The biaxial strain in the (010) plane is sought at which the volume per atom of BaTiSO2 (Pmm2) reaches 16.695 Å³, within 0.050 Å³. This is answered by calculations with PBEsol in Quantum ESPRESSO 7.5. Available settings: -2.4, -1.6, -0.8 and 0 %. No other settings can be run.

The starting point is 0 %. There, 17.285 Å³ is found. −0.8 % is chosen next. The reason is that the current value is too high and stretching a crystal usually gives it more volume. The run at −0.8 % gives 17.056 Å³. From a linear estimate, the target is expected near −2.06 %. So −2.4 % is used, as the closest setting. The result is 16.586 Å³. The target is bracketed by −2.4 % and −0.8 %. A setting in between, −1.6 %, is taken. It gives 16.821 Å³. Between −2.4 % and −1.6 %, no further settings are available. The target of 16.695 Å³ falls between their results, but neither is within the tolerance. The closer value, 16.586 Å³, is given by −2.4 %. By a straight line between the two results, the target would be reached at about −2.03 %.